Which strain along [0001] under uniaxial stress sets the volume per atom of Mg2SeS (P3m1) to a given value

Target: volume per atom of Mg2SeS (P3m1) equal to 24.18 Å³ within 0.01 Å³, varying strain along [0001] under uniaxial stress. Method PBEsol, code VASP. The setting can only take the values -1, 0, +1 and +2 %.

I began at 0 % and got 24.27 Å³.

The last value is too high, and stretching a crystal usually gives it more volume. The next setting is therefore -1 %, with a result of 24.18 Å³. That is within the tolerance of the target, so the search stops here after two runs.